The lattice parameter a of GeS (single layer) is to be brought to 3.8866 Å, with a tolerance of 0.0200 Å, by varying the share of Ge replaced by Sn. All values are obtained from MACE-MPA-0 calculations in MACE. The settings at which a calculation may be performed are restricted to 0, 16.7, 66.7, 83.3 and 100 %.

The search is begun at 0 %, where 3.6252 Å is found.

A result that is too low was obtained at the extreme setting used first. Hence only the settings on the remaining side need be considered. With 66.7 %, the value 3.8924 Å is found.

The target of 3.8866 Å is thus met within the tolerance, and the search is complete after two runs.